I search for the share of P replaced by As that gives InP (zinc blende) a lattice parameter a of 6.0329 Å, within 0.0100 Å. The runs use r2SCAN in VASP 6.6.1. Keep in mind that the setup allows 0, 25, 50, 75 and 100 % and nothing else.

My first run is at 25 %. It gives 5.9551 Å. Too low so far, and one point does not show which way to move. A second run at 50 % gives 6.0060 Å. That is the right direction, but not yet far enough. At 75 %, further on, I get 6.0574 Å. Although 6.0329 Å falls between the results for the neighbouring settings 50 % and 75 %, neither of them comes within the tolerance, so the search ends without a match. Of the two, 75 % comes closest with 6.0574 Å, and interpolating linearly between them puts the target near 63 %.